Here we search among 10 crystals that contain gallium for one with a Fermi velocity of 4.61 ×10⁵ m/s, within 0.30 ×10⁵ m/s. Each candidate is calculated in turn with optB86b-vdW in VASP. Earlier calculations provide the mean nearest-neighbour distance of every candidate. We collect them in the following table.

| candidate | structure | mean nearest-neighbour distance (Å) |
|---|---|---|
| GaPb | CsCl type | 3.20 |
| ZnGa2Ni | P-3m1 | 2.42 |
| GaPb | I-4m2 | 2.95 |
| GaPb | R-3m | 3.22 |
| AlGaAu | half-Heusler | 2.62 |
| V2GaC | R-3m | 2.19 |
| AlGaCo | half-Heusler | 2.43 |
| GaGe | zinc blende | 2.49 |
| Hf2GaC | R-3m | 2.43 |
| ZnGaCu2 | P4/mmm | 2.60 |

Among crystals that contain gallium, a larger mean nearest-neighbour distance has mostly gone together with a higher Fermi velocity in earlier results. This helps us decide which candidate to try. The first candidate is GaPb (CsCl type), and its Fermi velocity comes out as 13.51 ×10⁵ m/s. To bring the result down, we choose V2GaC, whose mean nearest-neighbour distance is smaller at 2.19 Å. The calculation gives 3.13 ×10⁵ m/s. A linear estimate from the last two results places the target near a mean nearest-neighbour distance of 2.33 Å. The closest remaining candidate is ZnGa2Ni, at 2.42 Å, which gives 7.78 ×10⁵ m/s. No untried candidate has a mean nearest-neighbour distance between 2.19 Å and 2.42 Å, which is where the results so far and the search rule place the wanted crystal. The search therefore closes here, after three runs, with V2GaC's 3.13 ×10⁵ m/s as the closest result.